Aim: among 10 crystals that contain oxygen, find one with an effective electron mass of 0.79 mₑ (tolerance 0.04 mₑ). Each candidate is calculated in turn with PW91, using SIESTA. Structures were relaxed beforehand with PBE.

Table of minimum direct gaps for the candidates, taken from earlier calculations:

<table>
<tr><th>candidate</th><th>minimum direct gap (eV)</th></tr>
<tr><td>Si2SnO6 (C222)</td><td>3.16</td></tr>
<tr><td>HfAl2PbO6 (Imm2)</td><td>3.38</td></tr>
<tr><td>NaScSn2O6 (I-42m)</td><td>1.34</td></tr>
<tr><td>AlGa2InO6 (R3)</td><td>2.49</td></tr>
<tr><td>BaZnSeO (Pm)</td><td>1.08</td></tr>
<tr><td>CaHfAl2O6 (Imm2)</td><td>4.15</td></tr>
<tr><td>SnSiO4 (F-43m)</td><td>2.66</td></tr>
<tr><td>In2Cd3GeO8 (Cm)</td><td>0.44</td></tr>
<tr><td>HfGeO4 (Cmmm)</td><td>1.28</td></tr>
<tr><td>SiGeO4 (P2_1)</td><td>4.23</td></tr>
</table>

Earlier results for crystals that contain oxygen show that those with a larger minimum direct gap mostly have a larger effective electron mass. Used this to choose the next candidate.

1. Run 1: BaZnSeO, with an effective electron mass of 0.37 mₑ.
2. Since the last result is too low, tried SnSiO4 (a larger minimum direct gap, 2.66 eV) and got 0.51 mₑ.
3. The value is too low, so the next pick has a larger minimum direct gap. HfAl2PbO6, with 3.38 eV, gives 1.13 mₑ.
4. A straight line through the last two results puts the target at a minimum direct gap of about 2.99 eV. Nearest of those left is Si2SnO6, at 3.16 eV, and it gives 0.71 mₑ.

Search finished after four runs with no match. On the present results and the search rule, the minimum direct gap wanted lies between 3.16 eV and 3.38 eV. The untried candidates all fall outside that range. Of those calculated, Si2SnO6 came closest, at 0.71 mₑ.